Selection of a crystal from crystals of space group Cm that contain oxygen by its band gap

Which of 10 crystals of space group Cm that contain oxygen has a band gap of 2.684 eV, within 0.070 eV? The band gap is calculated for one candidate at a time, with PBE in CP2K.

The following table lists the candidates together with their formation energy, taken from earlier calculations.

| candidate | formation energy (eV/atom) |
|---|---|
| ZnSn5O6 | −1.16 |
| La2TaPO8 | −2.82 |
| ZnSnO2 | −1.21 |
| HfTiGe2O8 | −2.35 |
| Zn2SiSnO6 | −1.65 |
| Al2Ga2GeO8 | −2.19 |
| Y2SiGeO7 | −2.86 |
| TiNbO4 | −2.74 |
| ZrTa2HgO8 | −2.54 |
| Lu2TaPO8 | −2.80 |

Among crystals of space group Cm that contain oxygen, a higher formation energy has mostly been found together with a smaller band gap in earlier results, and the selection was guided accordingly.

For the first candidate, Zn2SiSnO6, a value of 1.881 eV is found.

With the result too low, Al2Ga2GeO8 is taken next, as its formation energy of −2.19 eV/atom is lower. It gives 2.640 eV.

The target of 2.684 eV is matched within the tolerance by this crystal, and the search was closed after two runs.